Sought here is the pressure at which La2ScAlO6 (P4/mmm) attains a lattice parameter c of 7.66 Å, within 0.01 Å, as calculated with PBEsol in VASP 6.6.1. Calculations can only be run at 0, 2.5, 5 and 7.5 GPa.

With the first setting, 0 GPa, the value is 7.73 Å. So far the value is too high. Since pressure usually shortens the lattice parameters, the next setting lies on the side that corrects this, and 5 GPa gives 7.66 Å. Since the result falls within the tolerance of the target, the search ends.